I looked for a crystal among 12 crystals that contain oxygen with a density of 5.9 g/cm³ within 0.1 g/cm³, calculating one candidate at a time with PBEsol in VASP. Each candidate's mean atomic mass is known beforehand and listed here.

\begin{tabular}{lr}
\hline
candidate & mean atomic mass (u) \\
\hline
Ba3Zr2SnO9 (P4/mmm) & 57 \\
Ti3Bi4O12 (I4/mmm) & 62 \\
Sc2ZnSiO6 (P-6m2) & 28 \\
MgCd3O4 (Pm-3m) & 53 \\
TiWO4 (P2\_1/c) & 49 \\
SnAsO4 (I-4m2) & 43 \\
BaTi2PbO6 (Pmc2\_1) & 54 \\
ScNbCd2O6 (P4/mmm) & 46 \\
SrZrCo2O6 (P4/mmm) & 39 \\
GaAsO3 (R3m) & 39 \\
NaInW2O8 (P2) & 53 \\
Cu2PbO2 (I4\_1/amd) & 73 \\
\hline
\end{tabular}

In earlier results for crystals that contain oxygen, the density was mostly higher where the mean atomic mass was higher. I took this as the guide for the search.

1. The search begins with TiWO4, whose density is 7.6 g/cm³.
2. Above the target. Sc2ZnSiO6 has a lower mean atomic mass, 28 u, and gives 4.3 g/cm³.
3. Too low. I moved to a higher mean atomic mass with SnAsO4 (43 u), which gives 5.5 g/cm³.
4. The last two results give a linear estimate of about 48 u for the mean atomic mass. Among the remaining candidates, ScNbCd2O6 is nearest at 46 u. It gives 6.0 g/cm³.

The result for ScNbCd2O6, 6.0 g/cm³, meets the target of 5.9 g/cm³. That took four runs.